The target is a mean nearest-neighbour distance of 2.7017 Å for ZrHfTa2Si4 (Pmm2), within 0.0020 Å. The setting to vary is the biaxial strain in the (001) plane. Each run uses PET-OMat-S in UPET 0.3.1. Only the following settings can be computed: -2, -1, 0, +1 and +2 %.

The search begins at −2 %. This gives 2.6937 Å. The value so far is too low. We know that stretching a crystal usually moves its atoms apart. The next setting is therefore −1 %. It gives 2.7009 Å. This is close enough. The search is complete after two runs.